Calculations with SevenNet-0 in SevenNet were performed for one candidate at a time, to identify which of 12 crystals that contain magnesium has a shear modulus of 38 GPa within 2 GPa.

Earlier calculations give the following values of the formation energy for the candidates.

| candidate | formation energy (eV/atom) |
|---|---|
| NaMg4Sc (F-43m) | 0.10 |
| MgHfCdGeO6 (R3) | −2.31 |
| Mg3Te2Se (I-4m2) | −1.00 |
| Mg7HgTe2S6 (P3m1) | −1.09 |
| Mg4Te2SeS (Pm) | −1.08 |
| Mg3Se2S (I-4m2) | −1.30 |
| NaMgPt4 (P-6) | −0.38 |
| Mg2GaCuS4 (I-42m) | −0.98 |
| Mg2Zn2CdO5 (Cm) | −1.84 |
| Mg4CdO5 (Immm) | −2.34 |
| MgCdCu2O4 (P3m1) | −1.10 |
| Mg2ZnCd2Te5 (R3m) | −0.65 |

The choice of candidates relied on earlier results for crystals that contain magnesium, in which the shear modulus is mostly lower where the formation energy is higher.

The first candidate is MgCdCu2O4, with a shear modulus of 12 GPa. Since the value falls short of the target, MgHfCdGeO6 was taken next because of its lower formation energy of −2.31 eV/atom. The result is 79 GPa. Since the value exceeds the target, Mg3Se2S was taken next because of its higher formation energy of −1.30 eV/atom. The result is 18 GPa. Linear estimate: a formation energy of about −1.63 eV/atom. Nearest remaining candidate: Mg2Zn2CdO5, with −1.84 eV/atom. Result: 37 GPa. This crystal is the one sought, and the search ends after four runs.